Target: band gap of 3.148 eV, tolerance 0.300 eV. Candidates: 12 crystals that contain lithium. Method: PBEsol. Program: Quantum ESPRESSO 7.5. Calculations are made one candidate at a time. The crystal structures were relaxed beforehand with LDA. The following table gives the mean atomic mass of every candidate, which is available in advance.

```
candidate          mean atomic mass (u)
LiAlO2 (R-3m)                        16
RbBaLi2Se4 (I4mm)                    69
Li4HgRh2Si (R3m)                     58
Li2TaSbO6 (R3)                       41
LiNbO3 (C2/m)                        30
KLi2BN2 (I4/mmm)                     15
LiNbO3 (R3c)                         30
LiNbO3 (R-3c)                        30
RbLi2PbSe4 (I4mm)                    78
LiCdAu2Pt4 (Pmmm)                   162
Cs2LiYF6 (Fm-3m)                     48
LiLaSb2O7 (I-4m2)                    46
```

The choice is guided by earlier results for crystals that contain lithium: in these, the band gap is mostly smaller where the mean atomic mass is higher. Run 1, LiNbO3 (C2/m): 3.529 eV. Since the value exceeds the target, the search moves to a higher mean atomic mass. LiLaSb2O7, at 46 u, gives 0.356 eV. The value is too low. Li2TaSbO6, with its lower mean atomic mass of 41 u, is calculated next and yields 3.293 eV. This is the crystal that was looked for. No further candidates are examined.